The task is to find, among 14 crystals that contain arsenic, a crystal with a band gap of 0.985 eV, give or take 0.070 eV. Calculations with r2SCAN, carried out in VASP, are made for one candidate after another. It should be kept in mind that the geometries come from a prior relaxation with PBE. Below, the candidates are listed together with their mean atomic mass, which is already known.

| candidate | mean atomic mass (u) |
|---|---|
| Ga2In2As3P (C2) | 78.10 |
| AlGaSbAs (Cm) | 73.35 |
| Al2Ga2InAs2P3 (Cm) | 55.10 |
| Zr2Co2SbAs (R3m) | 82.83 |
| Al4InSb4As (R3m) | 78.47 |
| Al3Ga4Sb3As4 (R3m) | 73.20 |
| Al3GaIn2As6 (Cm) | 69.15 |
| Ga6AsP5 (P3m1) | 54.01 |
| Mn2SbAs (P-6m2) | 76.64 |
| Ru2PbAs2H2O10 (C2/m) | 42.42 |
| BaMo2As2 (I4/mmm) | 95.81 |
| Y3SbAs2 (Immm) | 89.72 |
| KAs4IO6 (P6/mmm) | 46.81 |
| WAs (wurtzite) | 129.38 |

For crystals that contain arsenic, earlier results suggest that the mean atomic mass and the band gap tend to move in opposite directions: a higher mean atomic mass mostly comes with a smaller band gap. This guides the choice of candidates. For the first candidate, AlGaSbAs, the band gap is found to be 0.699 eV. The result falls short of the target. We therefore choose Al3GaIn2As6, with its lower mean atomic mass of 69.15 u, and the calculation gives 0.967 eV. Because this result meets the target of 0.985 eV within the tolerance, this crystal is the one the search was after.